Which of 11 crystals that contain bismuth has a formation energy of -0.34 eV/atom, within 0.07 eV/atom? To answer this, the formation energy is calculated with r2SCAN in VASP for one candidate after another.

Below is a table of the candidates and their known mean atomic mass.

```json
[
  {"candidate": "Y2Cu3BiO6 (C2/m)", "mean atomic mass (u)": 56.12},
  {"candidate": "LuFe2BiO6 (P4/mmm)", "mean atomic mass (u)": 59.16},
  {"candidate": "Ga4BiAs3 (Pmm2)", "mean atomic mass (u)": 89.08},
  {"candidate": "ZnBi2O6 (Pmn2_1)", "mean atomic mass (u)": 64.37},
  {"candidate": "AuPdSnBi (P3m1)", "mean atomic mass (u)": 157.77},
  {"candidate": "Ca2NbBiO6 (I4/m)", "mean atomic mass (u)": 47.80},
  {"candidate": "LiBi (NiAs type)", "mean atomic mass (u)": 107.96},
  {"candidate": "Ag3Bi2AsSe6 (P-3m1)", "mean atomic mass (u)": 107.53},
  {"candidate": "Li2BiSbO6 (P4/m)", "mean atomic mass (u)": 44.06},
  {"candidate": "BiSI (Pnma)", "mean atomic mass (u)": 122.65},
  {"candidate": "CsBi2 (cubic Laves)", "mean atomic mass (u)": 183.62}
]
```

Since earlier results for crystals that contain bismuth mostly pair a higher mean atomic mass with a higher formation energy, the mean atomic mass of each candidate serves as a guide to its formation energy.

We start with Ag3Bi2AsSe6, which gives -0.23 eV/atom. This is too high, so the next candidate has a lower mean atomic mass: Ga4BiAs3, whose mean atomic mass is 89.08 u. It gives -0.31 eV/atom. The result lies within the tolerance, which makes this the crystal the search set out to find.